Our aim was to locate the biaxial strain in the (001) plane at which GeSnTeSe (Pm) has a mean nearest-neighbour distance of 2.6897 Å, allowing a deviation of 0.0009 Å, and we did this through a series of r2SCAN+rVV10 calculations in VASP 6.6.1. Our runs are restricted to -3, -1.5, 0, +1.5 and +3 %, which means any answer must come from among these points.

At 0 %, the first calculation returned 2.7009 Å. The value obtained so far was too high, and since stretching a crystal usually moves its atoms apart, the search moved to -3 %, which gave 2.6902 Å. That is close enough to the target of 2.6897 Å, and no further runs were needed.